Using VASP 6.6.1 with G0W0@PBE, several runs were made to find the biaxial strain in the (110) plane at which ZrHfTiSiO8 (I-4m2) has a minimum direct gap of 5.94 eV, allowing a difference of 0.01 eV. For the relaxation of the crystal structures, PBE was used, a different method from the one behind these values. No settings other than -1, 0, +1 and +2 % can be used in the calculations.

Starting at 0 %, the calculated value is 5.85 eV. Because the result is too low and the direction is not yet known, a second run is made at -1 %. This gives 5.94 eV. The result is within the tolerance, so the search is complete after two runs.